We sought, among 12 films that contain selenium, a crystal with a band gap of 2.708 eV to within 0.080 eV. Candidates were calculated one after another with HSE06 using the unnamed code.

For each candidate, the mean nearest-neighbour distance is already available from earlier calculations and is given in the table below.

| candidate | crystal structure | film | mean nearest-neighbour distance (Å) |
|---|---|---|---|
| Cd2SeS(110) | I-42d | 8.4 Å | 2.521 |
| Mg2ZnSe2S(100) | Cmc2_1 | 6.2 Å | 2.448 |
| Bi2SeO6(110) | Ccce | 10.7 Å | 1.873 |
| ZnCd4Te4Se(100) | I-4m2 | 9.0 Å | 2.693 |
| ZnSe(11-20) | R3m | 4.0 Å | 2.381 |
| Zn2Cd2SeS3(11-20) | R3m | 10.0 Å | 2.398 |
| Zn2BeTeSe2(11-20) | P3m1 | 6.0 Å | 2.328 |
| CdHg2Se2S(100) | Cmc2_1 | 6.4 Å | 2.569 |
| Mg2ZnCdSe4(100) | I-42m | 11.8 Å | 2.446 |
| MgSn2Pb2Se5(100) | Imm2 | 8.3 Å | 2.714 |
| Zn4BeTe2Se3(100) | Imm2 | 8.1 Å | 2.411 |
| Zn4CdTeSe4(010) | Imm2 | 4.1 Å | 2.429 |

Among films that contain selenium, a larger mean nearest-neighbour distance has mostly been found together with a smaller band gap in earlier results, and the selection of candidates was guided accordingly.

1. We began with Zn4CdTeSe4(010), for which the band gap is 2.382 eV.
2. Since the result is too low, Zn2BeTeSe2(11-20), whose mean nearest-neighbour distance is smaller at 2.328 Å, was calculated next, giving 2.707 eV.

With the tolerance met, this crystal is identified as the one sought.